### Determination of the biaxial strain in the (001) plane that yields a prescribed strain normal to the plane in TiO2 (rutile)

At which biaxial strain in the (001) plane does the strain normal to the plane of TiO2 (rutile) come to 2.26 %, within 0.20 %? This is determined below with Buckingham in LAMMPS. The settings considered here are restricted to -3, -1.5, +1.5 and +3 %.

The search is begun at +3 %, where −1.77 % is found.

It is known that a crystal that is stretched in a plane usually gets thinner across it. With the current value too low, the calculation was therefore repeated at −1.5 %, which yielded 1.04 %.

A linear estimate from the last two runs places the target near −3.5 %. The closest setting available is −3 %, and it yields 2.17 %.

The target is thus reached within the tolerance, and the search was completed after three runs.